This workflow searches for the pressure that brings the product of resistivity and mean free path of LaS (rock salt) to 10.838 ×10⁻¹⁶ Ω m² (tolerance 0.008 ×10⁻¹⁶ Ω m²). Each run is a PBEsol calculation in the unnamed code. Runs are possible at 0, 0.5, 1, 1.5 and 2 GPa and at no other setting.

The search begins with a run at 2 GPa. The result is 10.804 ×10⁻¹⁶ Ω m². With the first run at the limit of the range giving too low a value, the remaining settings all lie on one side of it. Of these, 1.5 GPa is taken next. The result is 10.842 ×10⁻¹⁶ Ω m². With this value inside the tolerance, the workflow finishes.